For LaS (rock salt), the pressure was sought at which the density equalled 5.90 g/cm³ to within 0.01 g/cm³. All runs used PBEsol in VASP 6.6.1. Runs were restricted to 0, 0.5, 1 and 1.5 GPa.

A first calculation at 0 GPa returned 5.81 g/cm³.

The last result was too low. The next setting, 1 GPa, was chosen on the side indicated by the fact that pressure raises the density. It gave 5.87 g/cm³.

The last two runs, joined by a straight line, indicated about 1.50 GPa. At 1.5 GPa, the closest available, the result was 5.90 g/cm³.

This satisfied the target value, 5.90 g/cm³, within the tolerance. The search was stopped after three runs.